Our target is a mean nearest-neighbour distance of 3.0630 Å for LaAs (rock salt), within 0.0060 Å. We vary the biaxial strain in the (001) plane and calculate each setting with PBE in VASP 6.6.1. At present the workflow accepts just the settings -3.6, -2.4, -1.2 and 0 %.

The first run, at 0 %, gives 3.0962 Å. The result so far is too high. Since stretching a crystal usually moves its atoms apart, the search moves to -2.4 %, which gives 3.0219 Å. A straight line through the last two runs reaches the target at about -1.1 %. The nearest available setting is -1.2 %, and it gives 3.0591 Å. This lies within the tolerance, and the search closes after three runs.